At which thickness of a film with (010) faces does the density of states near the Fermi level of ScWO4 (Cmmm) come to 0.55 states/eV per atom, within 0.01 states/eV per atom? This was determined from PBEsol calculations in the unnamed code. Runs can only be performed at the following settings: 3.5, 6.9, 10.4 and 13.9 Å.

At 3.5 Å, a value of 0.64 states/eV per atom is obtained. A result that is too high at the edge of the range leaves only one direction open. Accordingly, 10.4 Å was chosen next, giving 0.48 states/eV per atom. The target is bracketed by 3.5 Å and 10.4 Å. At 6.9 Å, which lies between them, 0.55 states/eV per atom is obtained. The result is close enough to the target of 0.55 states/eV per atom, and three runs were needed in total.